### Setting the volume per atom of Ba3Ti2SnO9 (P4/mmm) by varying the pressure

At which pressure does the volume per atom of Ba3Ti2SnO9 (P4/mmm) reach 12.7 Å³, within 0.1 Å³? Runs with rigid-ion Morse in LAMMPS 22 Jul 2025 answer this. Only the settings 0, 4, 8 and 16 GPa are available for calculation, and no values in between can be run.

The search begins at 0 GPa, with a result of 13.2 Å³.

It is known that pressure lowers the volume per atom. Because the current value is too high, the next run used 8 GPa and obtained 12.7 Å³.

At 8 GPa, the value of 12.7 Å³ meets the target of 12.7 Å³, after two runs in all.